To find which of 8 films with (100) faces that contain nitrogen has a band gap of 4.31 eV within 0.06 eV, I calculated the candidates one by one with PBEsol in VASP. The table below gives the mean nearest-neighbour distance of every candidate, taken from earlier calculations.

```
candidate	crystal structure	film	mean nearest-neighbour distance (Å)
CaGaN(100)	P4/nmm	5.3 Å	1.99
Hf3C2N(100)	C2/m	20.5 Å	2.25
Ti5NbN6(100)	C2/m	6.4 Å	2.06
AlGa4N5(100)	I-4	14.1 Å	1.89
CsCSN(100)	Pnma	11.9 Å	1.78
AlGaInN3(100)	P2_1	14.7 Å	1.93
Ti8CN3(100)	Cmmm	7.0 Å	2.03
Al2GaP2N(100)	Imm2	7.2 Å	2.11
```

I picked the next candidate using a trend seen in earlier results for films with (100) faces that contain nitrogen, where those with a larger mean nearest-neighbour distance mostly have a smaller band gap. The first candidate is CaGaN(100), whose band gap comes out as 0.00 eV. The value is below the target. Moving to a smaller mean nearest-neighbour distance, I calculated AlGa4N5(100), whose mean nearest-neighbour distance is 1.89 Å, and found 0.18 eV. To raise the result, I turned to CsCSN(100), which has a smaller mean nearest-neighbour distance of 1.78 Å. Its result is 4.27 eV. The search therefore ends here, with this crystal as the one sought.